### Searching crystals that contain tin for a target shear modulus

Which of 10 crystals that contain tin had a shear modulus of 31 GPa, within 4 GPa? To find out, we calculated the shear modulus of one candidate at a time, using PBEsol in VASP. For each candidate, the volume per atom was available from earlier calculations, and we gathered these values into the table below.

```
candidate      structure  volume per atom (Å³)
CsSnI2Cl          P4/mmm                42.165
HfSiGeSnO8            Pm                10.423
Hf2GeSnO8           Immm                11.598
BeAg2SnSe4         I-42m                23.823
SnPbSe2           P4/mmm                27.454
K2HgSnTe4          I-42m                33.129
Mg2HfSnO6             R3                11.351
Sr2HfSnO6           P4/m                13.386
WSnTe4              Imma                31.015
LuZnSn      half-Heusler                22.159
```

Our choice was guided by earlier results for crystals that contain tin. In those, a larger volume per atom had mostly come with a lower shear modulus.

1. The first candidate was WSnTe4, and its shear modulus came out as 14 GPa.
2. We were below the target. Following the rule of thumb, we tried SnPbSe2, whose volume per atom of 27.454 Å³ is smaller. The result was 30 GPa.

Its result fell within the tolerance of the target, and we ended the search after two runs.